For Cu3Sn5O8 (P4mm), which biaxial strain in the (001) plane gives a density of 5.82 g/cm³? Within 0.01 g/cm³ is close enough. Calculations with rev-vdW-DF2 in VASP 6.6.1 will tell. Only a fixed set of settings is allowed: -2.25, -1.5, -0.75 and 0 %.

Run one, at 0 %, returns 5.73 g/cm³.

So far the value is too low. Since stretching a crystal usually lowers its density, the search moves to -1.5 %. The result is 5.82 g/cm³. This is close enough: 5.82 g/cm³ at -1.5 %. The search is over after two runs.